Finding the pressure that gives TiSi2O6 (C222) the wanted band gap

At which pressure does the band gap of TiSi2O6 (C222) reach 6.103 eV, within 0.020 eV? I ran HSE06 calculations in VASP to find out. Structures: relaxed earlier with PBE, then used as they were. For this check, the available settings are 0, 3, 6 and 12 GPa, so the answer has to come from one of those.

Run 1 at 3 GPa comes out at 5.970 eV.

Below target. To see which way to go, the next run is at 0 GPa, with 5.803 eV.

A straight line through the last two runs reaches the target at about 5.4 GPa. The nearest available setting is 6 GPa, which gives 6.089 eV.

That meets the target of 6.103 eV within the tolerance. The search is finished.

The table below lists every run so far, oldest first.

```
pressure (GPa)	band gap (eV)
3	5.970
0	5.803
6	6.089
```